**Searching crystals of space group Imm2 for a target mean nearest-neighbour distance**

The search covers 10 crystals of space group Imm2, looking for a mean nearest-neighbour distance of 2.43 Å with a tolerance of 0.02 Å. Each candidate is calculated separately with PET-MAD-S 1.6 in UPET. The table gives the known mean atomic mass of every candidate.

| candidate | mean atomic mass (u) |
|---|---|
| Al3Ga2As3P2 | 50.7 |
| NaInCuS3 | 49.6 |
| ZnHg2TeS2 | 109.7 |
| AlWMo2 | 100.7 |
| Cd2HgTe2S | 118.8 |
| Li2Bi2Se3S | 87.6 |
| V2SeS | 53.2 |
| Si4GeC5 | 24.5 |
| Sc2GeTe2Se2 | 82.2 |
| GaIn2BiSb2 | 125.3 |

Among crystals of space group Imm2, a higher mean atomic mass mostly goes with a larger mean nearest-neighbour distance, according to earlier results. The search uses this trend to pick the next candidate.

The search opens with Li2Bi2Se3S, at 2.81 Å. The next candidate, NaInCuS3, has a lower mean atomic mass of 49.6 u, chosen because the last result was too high. Its result is 2.39 Å. A straight line through the last two results puts the target at a mean atomic mass of about 53.2 u. Of the remaining candidates, V2SeS comes nearest with 53.2 u and gives 2.42 Å. This crystal meets the target of 2.43 Å, so the search ends after three runs.